I sought the biaxial strain in the plane normal to [001] at which the shortest interatomic distance of MgSe (rock salt) comes to 2.681 Å with a tolerance of 0.004 Å, running PBE calculations in the unnamed plane-wave code at several settings. The available data are limited to the settings 0, +1.48, +2.61 and +4.98 %.

I started the search at 0 %, where the value comes out as 2.754 Å. I began at one end of the range of settings, and the result there was too high. All remaining candidates lie on the opposite side, so the second run uses +1.48 %. It gives 2.730 Å. Drawing a straight line through the two most recent points, I expect the target at about +4.5 %. The nearest setting I can use is +4.98 %, giving 2.680 Å. The result falls within the tolerance, and three runs were enough to reach it.

The following table gathers the runs described above in the order in which they were made.

```
strain (%),shortest distance (Å)
0,2.754
1.48,2.730
4.98,2.680
```